### Crystals that contain niobium: selection by longitudinal speed of sound

The aim was to find which of 9 crystals that contain niobium had a longitudinal speed of sound of 6.83 km/s, within 0.05 km/s. The longitudinal speed of sound was calculated with PBEsol in the unnamed code for one candidate at a time. Previously calculated values of the mean nearest-neighbour distance for the candidates were as follows.

```
candidate   structure  mean nearest-neighbour distance (Å)
ZrHf2NbN4        Cmmm                                 2.24
NbPt2Mo5        P-4m2                                 2.56
TiNbAl2Ru4       R-3m                                 2.61
NbAlC2          P-6m2                                 2.18
ZrHfNb2N4       I-4m2                                 2.22
Nb2MoCN2       I4/mmm                                 2.15
HfNbV2N4        P-6m2                                 2.10
BaSrTiNbO6       Pmmm                                 2.16
NbGaO4           P2/c                                 1.92
```

In earlier results for crystals that contain niobium, crystals whose mean nearest-neighbour distance was larger mostly had a lower longitudinal speed of sound. Candidates were chosen with this in mind. The search began with TiNbAl2Ru4, which gave a longitudinal speed of sound of 6.58 km/s. The value lay below the target, so the search moved to a smaller mean nearest-neighbour distance. For NbPt2Mo5, with 2.56 Å, the calculation gave 5.59 km/s. Contrary to the rule of thumb, the calculation for NbPt2Mo5 led away from the target. The mean nearest-neighbour distance was therefore not a complete guide. As the value fell short of the target, the next candidate was ZrHf2NbN4, whose mean nearest-neighbour distance was smaller at 2.24 Å. The result was 6.82 km/s. The crystal was therefore the one sought, and the search concluded.